Selecting among crystals that contain potassium by effective electron mass

Target: an effective electron mass of 0.551 mₑ, within 0.020 mₑ, among 10 crystals that contain potassium. Each candidate is calculated with PBE in Quantum ESPRESSO, one after the other.

The table below collects the band gap of all candidates, as obtained in earlier calculations.

```
candidate,structure,band gap (eV)
K4AgAuSb2,C2/m,1.07
K2PtCl6,Fm-3m,1.77
K2ZrAl2O6,R-3m,2.84
RbKCa2F6,Fm-3m,6.28
K6BrCl5,P2/m,4.72
K2PtBr6,Fm-3m,1.12
K2PtI6,Fm-3m,0.39
KAuF4,I4/mcm,2.35
K3Ta2NbO9,P-3m1,1.90
KBS2,R3m,0.35
```

In crystals that contain potassium, the effective electron mass is mostly larger when the band gap is larger, as earlier results show. The search uses this trend to pick candidates.

The first candidate is K6BrCl5, with an effective electron mass of 0.441 mₑ.

To raise the result, the search moves to a larger band gap, choosing RbKCa2F6 (6.28 eV). Its result is 0.542 mₑ.

This crystal is the one that was looked for, and the search ends after two runs.